Which of these 11 crystals that contain selenium has a band gap of 2.9 eV, within 0.1 eV? We find out by calculating one candidate after another with G0W0@PBEsol in VASP. All structures were first relaxed with r2SCAN. The calculations here then started from them. For each candidate we already have the mean atomic mass:

| candidate | structure | mean atomic mass (u) |
|---|---|---|
| SiSe2 | C222_1 | 62.01 |
| MgSe | NiAs type | 51.64 |
| MgHgSe2 | P6_3mc | 95.71 |
| MgSe | wurtzite | 51.64 |
| MgPbSe2 | P6_3mc | 97.36 |
| Pb2SeS | P-3m1 | 131.36 |
| Mg2HgPbSe4 | P3m1 | 96.54 |
| ScSe | rock salt | 61.96 |
| CaMgSe2 | P4/mmm | 55.58 |
| Cd3HgSe2S2 | P3m1 | 94.99 |
| LaNbSe4 | I4_1/a | 91.28 |

The choice is guided by earlier results for crystals that contain selenium, in which a higher mean atomic mass mostly meant a smaller band gap.

The first run, for Cd3HgSe2S2, gives 0.8 eV. Too low. So next a crystal with a lower mean atomic mass: MgSe (NiAs type), whose mean atomic mass is 51.64 u. It gives 3.6 eV. A straight line through the last two results puts the target at a mean atomic mass of about 62.48 u. Of the candidates left, SiSe2 comes nearest, at 62.01 u, and gives 3.0 eV. So this is the crystal we were looking for.